This search asks which of 9 sheets that contain iodine reaches an energy above the bulk of 0.378 J/m², with a tolerance of 0.007 J/m². The calculations use PBE+D3(BJ) in VASP and treat the candidates one by one.

For each candidate we also know the mean nearest-neighbour distance from previous calculations. These values are collected in the following table.

\begin{tabular}{lrr}
\hline
candidate & form & mean nearest-neighbour distance (Å) \\
\hline
BiTeI & single layer & 3.1181 \\
SbAsI6 & single layer & 2.8970 \\
Ni3CuI8 & single layer & 2.6992 \\
BiSbI6 & single layer & 3.0444 \\
MgHgI4 & 2 layers & 2.7713 \\
CuI & 4 layers & 2.5937 \\
LiIO4 & 2 layers & 1.8427 \\
Sb2SeSI2 & 2 layers & 2.7566 \\
Y2C2IBr & 2 layers & 2.2100 \\
\hline
\end{tabular}

For sheets that contain iodine, earlier results suggest that a larger mean nearest-neighbour distance usually goes together with a lower energy above the bulk. This gives us a useful hint about which candidate to try next. A first calculation for BiSbI6 gives 0.199 J/m². The result is too low. Following our rule, we turn to Y2C2IBr, which has a smaller mean nearest-neighbour distance of 2.2100 Å, and obtain 0.267 J/m². That falls short of the target, so we move to a smaller mean nearest-neighbour distance and calculate LiIO4 (1.8427 Å). The result is 0.378 J/m². With this result we have found the crystal we were after, and no further calculations are needed. In total, the search for 0.378 J/m² took three runs.